# Screening crystals of space group Cm for a target band gap

Which of 10 crystals of space group Cm reaches a band gap of 1.4 eV, within 0.1 eV? Candidates are calculated one after another with PBE0@PBE in GPAW 26.7.0. The calculations used structures previously relaxed with PBE. Known mean atomic mass for all candidates is listed below.

```
candidate     mean atomic mass (u)
Al4GaSbP4                     42.3
Al5GaInAs7                    60.3
Ba4Zn2Bi2AsP                 120.4
ZnCd2Te2S                     96.2
Ga2Cd3GeO8                    48.4
Mg2CdO3                       34.8
Al2Ga2P3N                     37.5
Ga2B3P2N3                     27.6
Si5Ge6Sn                      57.9
MgZn6O7                       37.8
```

For crystals of space group Cm, earlier results link a higher mean atomic mass to a smaller band gap in most cases. This trend guides which candidate comes next.

Candidate one, Ga2Cd3GeO8, yields 2.4 eV.

The result is above target. Next is ZnCd2Te2S, with a higher mean atomic mass of 96.2 u, giving 2.1 eV.

Ba4Zn2Bi2AsP follows, chosen for its higher mean atomic mass of 120.4 u. Result: 1.5 eV.

The result lies within the tolerance, so the search stops at this crystal.